The question is this. Which of 12 crystals that contain cadmium has a band gap of 1.192 eV, within 0.070 eV? The band gap is calculated for one candidate at a time, with LDA in GPAW 26.7.0. The structures used here come from an earlier relaxation with r2SCAN. Each candidate is listed with its mean atomic mass, which is known beforehand.

| candidate | mean atomic mass (u) |
|---|---|
| CdPtTeSe (P4/mmm) | 129 |
| AlGaCdTe4 (I-4) | 103 |
| MgCdTe2 (P-4m2) | 98 |
| CdSnSb2 (Pmn2_1) | 119 |
| CdCoO2 (P4/mmm) | 51 |
| CdTiO3 (Pna2_1) | 42 |
| ZnCd2Se3 (I-4m2) | 88 |
| Zn2CdSe3 (P3m1) | 80 |
| Cd2TeSe (C222) | 108 |
| Ga2CdO4 (spinel) | 45 |
| CsRbCd2Br6 (Fm-3m) | 92 |
| Mg3Zn2CdO6 (Pm) | 34 |

We draw on earlier results for crystals that contain cadmium. In these, a higher mean atomic mass usually comes with a smaller band gap. The search is guided accordingly. A first calculation, for CdCoO2, gives a band gap of 0.000 eV. The result lies below the target. We therefore turn to a crystal with a lower mean atomic mass: Mg3Zn2CdO6, at 34 u. Its value is 1.141 eV. This crystal meets the requirement, and the search ends.